**Finding the share of B replaced by Al that gives BP (zinc blende) a desired transverse speed of sound**

We want to find the share of B replaced by Al at which BP (zinc blende) has a transverse speed of sound of 6.061 km/s, to within 0.100 km/s, using PBEsol calculations in ABINIT. Calculations are available only at the following settings: 0, 25, 50, 75 and 100 %.

The search opens with a run at 100 %, which gives 4.424 km/s. The opening run was placed at the edge of the range of settings. Its result fell short of the target, which leaves only the settings on one side to explore. Moving to 75 % gives 4.834 km/s. Drawing a straight line through the two most recent results, the target lies at roughly 0 %. At the nearest setting, 0 %, the result is 7.380 km/s. A linear estimate from the last two points puts the target near 39 %, so we run at 50 %, the closest setting, and obtain 5.331 km/s. A straight line through the last two runs reaches the target at about 32 %. The nearest available setting is 25 %, which gives 6.064 km/s. This is within the tolerance, so the search ends here after five runs.